Using PBEsol in Quantum ESPRESSO 7.5, the strain along [111] under uniaxial stress was adjusted from run to run to bring the volume per atom of BAs (zinc blende) to 13.883 Å³, within 0.030 Å³. The available settings are limited to 0, +1.5, +3 and +4.5 %.

Starting at 0 %, the value obtained is 13.553 Å³. The value so far is too low. Since stretching a crystal usually gives it more volume, the next run used +3 %, which gave 13.883 Å³. As this is close enough to the target of 13.883 Å³, no further runs were needed.